The task is to find, among 10 crystals that contain iodine, one with a formation energy of -0.4771 eV/atom within 0.0400 eV/atom. Candidates are calculated one by one with PBE in Quantum ESPRESSO 7.5.

From earlier calculations, the candidates have the following values of volume per atom:

| candidate | structure | volume per atom (Å³) |
|---|---|---|
| Cs2BaPbI6 | P4/mmm | 57.3 |
| LiNiIO6 | P312 | 11.6 |
| K2AlAuI6 | P4/mmm | 39.5 |
| KI | CsCl type | 40.3 |
| CaMgAsI | Pmm2 | 37.3 |
| Na4H3I | Pm-3m | 23.1 |
| K2In2IBr2Cl | P4mm | 35.7 |
| Na4HI3 | Pm-3m | 32.0 |
| NaAg4I5 | C2/m | 30.2 |
| Cs2IrI3Cl3 | R3m | 39.4 |

The search is guided by a trend seen in earlier results for crystals that contain iodine: where the volume per atom is larger, the formation energy is mostly lower. First comes K2AlAuI6. Its formation energy is -0.8758 eV/atom. The value is too low. With a smaller volume per atom of 23.1 Å³, Na4H3I is next and gives -0.2797 eV/atom. A linear estimate from the last two results points to a volume per atom of about 28.5 Å³. The closest remaining candidate is NaAg4I5, at 30.2 Å³, which gives -0.4930 eV/atom. Its result meets the target of -0.4771 eV/atom within the tolerance, and the search among the crystals ends.